Calculations with SCAN in VASP are used to find the pressure that brings the Fermi velocity of Sn (bcc) to 16.51 ×10⁵ m/s within 0.05 ×10⁵ m/s. Only the following settings can be evaluated: 0, 1.5, 3 and 4.5 GPa.

At 3 GPa, the initial run gives 16.27 ×10⁵ m/s.

Since the result falls short of the target and the direction is not yet known, a further run is made at 1.5 GPa, giving 15.97 ×10⁵ m/s.

Using a linear estimate from the last two runs, the target lies at about 4.2 GPa. The nearest available setting, 4.5 GPa, gives 16.54 ×10⁵ m/s.

The result is close enough to the target, and the search stops after three runs.